Objective: an ionisation energy of 7.78 eV ± 0.10 eV among 13 films with (010) faces that contain oxygen. Method: HSE06@PBE in GPAW, one candidate per run. Relaxation of the structures had been done separately with PBEsol.

For each candidate, the band gap from earlier calculations is as follows.

```
candidate	crystal structure	film	band gap (eV)
SnSiO4(010)	Pc	10.7 Å	4.513
Hf2In2O7(010)	C2/m	4.5 Å	4.124
K3Se2Cl3O7(010)	–	8 Å, Se at the surface	3.528
GeTe2O6(010)	P2_1/c	13.7 Å	4.003
TeO2(010)	P2_12_12_1	7.4 Å	4.415
MgSnO2(010)	P2_1/m	3.5 Å	2.824
Ga2SiGeO7(010)	Cm	8.2 Å	4.645
Pt2GeCO2(010)	Pc	10.8 Å	0.942
SiGeO4(010)	P2_1/c	8.6 Å	4.892
Mg3ZnO4(010)	C2/m	6.0 Å	3.220
Al2SiGeO7(010)	Cm	3.9 Å	2.962
ZrHfSeO3(010)	–	10 Å, Se at the surface	3.092
GaBSO2(010)	Ima2	18.0 Å	2.245
```

Among films with (010) faces that contain oxygen, a larger band gap has mostly gone with a higher ionisation energy in earlier results, and the search uses this to choose the next candidate.

Pt2GeCO2(010) is calculated first and gives 6.56 eV.

This is too low, so a crystal with a larger band gap is next: GaBSO2(010), with 2.245 eV. It gives 6.96 eV.

Since the result is below target, MgSnO2(010) is chosen for its larger band gap of 2.824 eV. It gives 5.51 eV.

Against the rule of thumb, the result for MgSnO2(010) increased the distance to the target. Band gap does not account for everything, so further candidates are calculated. Since the result is below target, Ga2SiGeO7(010) is chosen for its larger band gap of 4.645 eV. It gives 9.07 eV.

Fitting a straight line to the last two results gives a band gap near 3.985 eV. GeTe2O6(010), with 4.003 eV, is closest among those left and returns 7.85 eV.

That matches the target of 7.78 eV, so this crystal is the one sought. The search is complete after five runs.